Question: which of 14 crystals that contain nitrogen has a density of 7.03 g/cm³, within 0.20 g/cm³? Method: revPBE in SIESTA 5.4.2, one candidate per run.

For all candidates, the mean atomic mass is known in advance. It is listed here.

\begin{tabular}{lr}
\hline
candidate & mean atomic mass (u) \\
\hline
TaNb3N4 (Imm2) & 64.5 \\
TiTaNb2N4 (R3m) & 58.8 \\
AlMoN2 (P-3m1) & 37.7 \\
ZrN (rock salt) & 52.6 \\
ZrHfTi6N8 (Amm2) & 41.8 \\
ZrN (NiAs type) & 52.6 \\
HfTi3N4 (Cmmm) & 47.3 \\
Zr2SN2 (Immm) & 48.5 \\
ZrSi2N4 (Pm) & 29.1 \\
TaNbN2 (P3m1) & 75.5 \\
ZrHfN2 (P3m1) & 74.4 \\
AlBPN (Cm) & 20.7 \\
ZrHfNbN3 (I4mm) & 67.4 \\
TiNbCN (R3m) & 41.7 \\
\hline
\end{tabular}

Within crystals that contain nitrogen, the density is mostly higher where the mean atomic mass is higher. Earlier results show this trend. It guides which candidate comes next.

1. The first run is for TiNbCN. Its density is 6.48 g/cm³.
2. The result is below the target. The next candidate should have a higher mean atomic mass. Zr2SN2, at 48.5 u, gives 4.61 g/cm³.
3. The run for Zr2SN2 went the wrong way. The mean atomic mass evidently does not settle the outcome by itself. Since the result is too low, TaNb3N4 is chosen for its higher mean atomic mass (64.5 u). It gives 9.66 g/cm³.
4. Linear estimate from the last two results: mean atomic mass of about 56.2 u. Nearest remaining candidate: TiTaNb2N4, at 58.8 u. Result: 9.16 g/cm³.
5. Above the target. The search turns to ZrN (rock salt), whose mean atomic mass is 52.6 u, a lower value. Its result is 7.10 g/cm³.

This crystal is the one sought. The search ends.